# The volume per atom of crystals that contain arsenic: finding a match to a target

Among 9 crystals that contain arsenic, one with a volume per atom of 14.46 Å³, within 0.50 Å³, is sought. Candidates are calculated one at a time with optB88-vdW in VASP 6.6.1. For all candidates the mean atomic mass is known beforehand:

| candidate | structure | mean atomic mass (u) |
|---|---|---|
| InAs | rock salt | 94.9 |
| TiAlAs | Fdd2 | 49.9 |
| MnAs | Pnma | 64.9 |
| Ga2InAs2P | P3m1 | 72.5 |
| AlB2AsP2 | I-4m2 | 30.9 |
| Al3Ga3SbAs5 | P3m1 | 65.5 |
| Fe3As | Cu3Au type | 60.6 |
| Ga2InSbAs2 | P3m1 | 87.6 |
| AlIn2SbAs2 | Imm2 | 88.0 |

The choice is guided by earlier results for crystals that contain arsenic: where the mean atomic mass is higher, the volume per atom is mostly larger as well. First comes InAs, which gives 23.94 Å³. This is more than the target, which points toward a lower mean atomic mass. MnAs, with 64.9 u, gives 14.38 Å³. Being close enough to 14.46 Å³, this crystal ends the search.